# The band gap of crystals that contain silicon: a screening for a specified value

From a set of 12 crystals that contain silicon, a crystal with a band gap of 2.37 eV, within 0.20 eV, is to be found. For this, r2SCAN+D3(BJ) calculations in the unnamed plane-wave code are carried out on one candidate after another.

For each candidate, the mean nearest-neighbour distance has already been calculated. The values are as follows.

| candidate | structure | mean nearest-neighbour distance (Å) |
|---|---|---|
| Zn4SiGe3N8 | P1 | 1.848 |
| ZrPtSi | Pnma | 2.566 |
| Th2SiGeO8 | I-4m2 | 1.805 |
| SiBiTe3 | R-3 | 2.606 |
| SrSi2 | P4_132 | 2.666 |
| Ga2SiGeO7 | Cm | 1.709 |
| SiH22C16Br6N2F2 | P-1 | 1.302 |
| ZnAg2SiS4 | Pmn2_1 | 2.243 |
| SiH9C3Cl | P2_1/m | 1.218 |
| SiGeO4 | P-6m2 | 1.629 |
| ZnSiSe3 | R-3 | 2.386 |
| Si3Ge3N8 | P-6 | 1.757 |

In earlier results for crystals that contain silicon, the mean nearest-neighbour distances and band gaps mostly move in opposite directions: a larger mean nearest-neighbour distance goes with a smaller band gap. The search draws on this.

The search starts with ZnSiSe3, for which the calculation gives 1.26 eV. Because the result lies below the target, the choice falls on a crystal with a smaller mean nearest-neighbour distance, namely ZnAg2SiS4 (2.243 Å). The calculated value is 1.91 eV. This is below the target, so a crystal with a smaller mean nearest-neighbour distance is taken next. The choice is Zn4SiGe3N8, whose mean nearest-neighbour distance is 1.848 Å, and it gives 2.48 eV. This lies within the tolerance, and the crystal is accordingly the one being looked for.